**Tuning the minimum direct gap of YPtSb (half-Heusler) through the pressure**

The aim of this part is to find the pressure at which the minimum direct gap of YPtSb (half-Heusler) reaches 0.39 eV, to within 0.01 eV, using PBEsol calculations in CP2K 2026.2. Only the settings 0, 0.5, 1, 1.5 and 2 GPa were available for the runs.

The search begins at 0 GPa, where the result is 0.28 eV.

A value below the target was obtained in the first run, which used a setting at one end of the range. The search is therefore continued on the one remaining side, with 1 GPa. The result is 0.35 eV.

A linear estimate from the last two runs puts the target near 1.57 GPa, so I chose the nearest available setting, 1.5 GPa, where the result is 0.38 eV.

That is within the tolerance, so this run concluded the search.